We look among 11 crystals that contain barium for one with a maximum zone-centre phonon frequency without LO shift of 483 cm⁻¹, within 20 cm⁻¹. The candidates are calculated one after the other with PET-OMat-S, using UPET.

Previous calculations provide the bulk modulus of each candidate, and the table below gathers them together.

| candidate | bulk modulus (GPa) |
|---|---|
| Ba2CaSi6 (P-3m1) | 52.81 |
| Ba2ScTaO6 (P4/mmm) | 141.54 |
| Ba2TaInO6 (P4/mmm) | 133.41 |
| Ba2Ca3As2O2 (I4/mmm) | 42.83 |
| BaFe2PbO6 (P4/mmm) | 122.64 |
| BaTiGa4 (P6/mmm) | 52.96 |
| Ba2Cu3As2O2 (I4/mmm) | 63.54 |
| BaAl3Cu (I4mm) | 52.29 |
| KBa2PCl2 (P-6m2) | 22.22 |
| BaZrGa2O6 (P4/mmm) | 164.64 |
| Ba2Pd4Bi3P (P4mm) | 49.02 |

For crystals that contain barium, previous results indicate that the maximum zone-centre phonon frequency without LO shift is mostly higher where the bulk modulus is higher. The search makes use of this when choosing the next crystal. First, Ba2ScTaO6 is calculated, giving 720 cm⁻¹. The result is above the target. We therefore move to a lower bulk modulus and take BaTiGa4 (52.96 GPa), which gives 229 cm⁻¹. The result is below the target. We therefore move to a higher bulk modulus and take Ba2TaInO6 (133.41 GPa), which gives 722 cm⁻¹. That is too high, so the next candidate is a crystal with a lower bulk modulus: Ba2Cu3As2O2, whose bulk modulus is 63.54 GPa. It gives 384 cm⁻¹. As the result lies below the target, the next choice is BaFe2PbO6, with a higher bulk modulus of 122.64 GPa. It gives 474 cm⁻¹. This is the crystal that was sought, so the search stops after five runs.